**Thickness of a film with (110) faces as a control on the band gap of Cs2SnCl6 (Fm-3m)**

Calculations with PBEsol in Quantum ESPRESSO are used to determine the thickness of a film with (110) faces at which Cs2SnCl6 (Fm-3m) has a band gap of 3.1 eV, to within 0.1 eV. Calculations are available only at the following settings: 3.7, 7.3, 11 and 14.6 Å.

The search opens with a run at 11 Å, which gives 2.7 eV. As the result is too low and the direction of change is not yet known, a second calculation at 14.6 Å follows, giving 2.6 eV.

The direction of that step was wrong. Trying 7.3 Å on the other side instead, the result is 2.9 eV. The direction was correct, though the step was not large enough. At 3.7 Å, further on, the value is 3.1 eV. With the result now inside the tolerance, the search ends. It required four runs in all.